**Finding a wanted elastic constant C33 among crystals of three elements**

We search 15 crystals of three elements for one with an elastic constant C33 of 138.8 GPa to within 9.0 GPa, running SevenNet-l3i5+D3(BJ) calculations in SevenNet 0.13.0 one candidate at a time.

Here is the volume per atom of each candidate, as found in earlier calculations.

| candidate | structure | volume per atom (Å³) |
|---|---|---|
| AlIn3P4 | P3m1 | 24.20 |
| ZnSnO3 | R3m | 12.10 |
| LaLuO3 | P3m1 | 14.39 |
| GdY2N3 | P-3m1 | 14.73 |
| YAlN2 | P3m1 | 14.21 |
| Sc3InO6 | R3 | 12.07 |
| SrZn3O4 | R-3m | 11.38 |
| TiSnS4 | P-3m1 | 20.20 |
| NaBiO3 | R-3c | 13.57 |
| YAgF4 | R-3m | 15.14 |
| In2CS | R3m | 20.68 |
| SnPbBr6 | P312 | 34.71 |
| SiSbTe3 | R-3 | 30.67 |
| GaInS3 | R32 | 20.27 |
| CaPb2I6 | P3m1 | 41.08 |

We let earlier results for crystals of three elements guide the choice. In those, the ones with a larger volume per atom mostly have a lower elastic constant C33.

The first candidate is TiSnS4, with an elastic constant C33 of 51.2 GPa. With the result below the target, the next choice is SrZn3O4, which has a smaller volume per atom of 11.38 Å³. Its result is 234.9 GPa. Drawing a straight line through the two latest results suggests a volume per atom of about 15.99 Å³. The closest remaining candidate is YAgF4 (15.14 Å³), which gives 84.7 GPa. From a straight line through the last two points, the target should sit at a volume per atom of about 13.79 Å³. NaBiO3, at 13.57 Å³, is the closest one left and gives 134.6 GPa. With this result within the tolerance, we have found our crystal after four runs in total.